Among 14 point defects in crystals that contain gallium, we look for one with a change in volume per atom of −7.4 % within 0.2 %. The change in volume per atom is calculated for one candidate at a time with PBEsol in GPAW. The table below gives the distance to the site's neighbours of each candidate. All values come from earlier calculations.

```
candidate    crystal structure                                          defect  mean distance to neighbours (Å)
Ga3InSbAs3                  Cm                                         16.7% C                           2.1079
Li2AlGa2Ge                  Cm                      Pb-doped, cell of 24 atoms                           2.8618
Ga                        Cmce                      Cd-doped, cell of 32 atoms                           2.7446
MgSc2Ga2                P4/mbm                                        12.5% Cd                           2.8814
SrLi3GaTe4               P-43m                      Hg-doped, cell of 36 atoms                           2.8427
Ga5InSb4As2               P3m1                      Si-doped, cell of 36 atoms                           2.4637
GaSb               zinc blende                      Ge-doped, cell of 32 atoms                           2.4592
Ga2SbAs                    R3m                      Te-doped, cell of 28 atoms                           2.7119
Ga4In2Au3                P-3m1                                          25% Zn                           2.8725
MgGa2SnAs4               I-42m                      Al-doped, cell of 32 atoms                           2.4778
GaInAu            half-Heusler                      Al-doped, cell of 24 atoms                           2.5820
Ga5SbAs4                   R3m                      Pb-doped, cell of 30 atoms                           2.7351
AlGa2In2As5                R3m                      Hg-doped, cell of 30 atoms                           2.5770
GaInAs2                    R3m  25% Zn, −1% biaxial strain in the (0001) plane                           2.4359
```

We rely on a trend found in earlier results for point defects in crystals that contain gallium. A larger distance to the site's neighbours there mostly comes with a larger change in volume per atom. This trend informs which candidate to try. The first calculation, for Hg-doped AlGa2In2As5, gives −0.5 %. The value lies above the target. The next choice is Ga3InSbAs3 with 16.7% C, with a smaller distance to the site's neighbours of 2.1079 Å. It gives −7.3 %. This crystal meets the target within the tolerance. The search is complete.